**Finding the biaxial strain in the (001) plane at which SiGeSn2 (Pmm2) reaches a target mean nearest-neighbour distance**

The aim is the biaxial strain in the (001) plane that brings the mean nearest-neighbour distance of SiGeSn2 (Pmm2) to 2.538 Å, within 0.002 Å. Calculations with LDA in the unnamed plane-wave code answer this. The accessible settings are limited to -2, -1, 0, +1 and +2 %.

The calculation at 0 % comes first and gives 2.528 Å. Because stretching a crystal usually moves its atoms apart, a value that is too low calls for +2 %. This gives 2.550 Å.

A linear estimate from the last two runs puts the target at about +0.9 %. The nearest setting available is +1 %, which gives 2.539 Å. This lies within tolerance, so the search stops after three runs.